Task: determine the biaxial strain in the (001) plane for which the volume per atom of Ba2Pd5Pt5 (Cmmm) equals 18.34 Å³ to within 0.03 Å³, using PBEsol calculations in Quantum ESPRESSO 7.5. The available settings are -2.25, -1.5, -0.75 and 0 %. Runs cannot be performed anywhere else.

A first calculation at 0 % yields 18.69 Å³.

So far the result is too high, and stretching a crystal usually gives it more volume. This points to −0.75 %, where we obtain 18.52 Å³.

A straight line through the two latest results meets the target near −1.54 %, so the next run is at −1.5 %: 18.34 Å³.

The result agrees with the target of 18.34 Å³ within the tolerance, so no further runs are needed.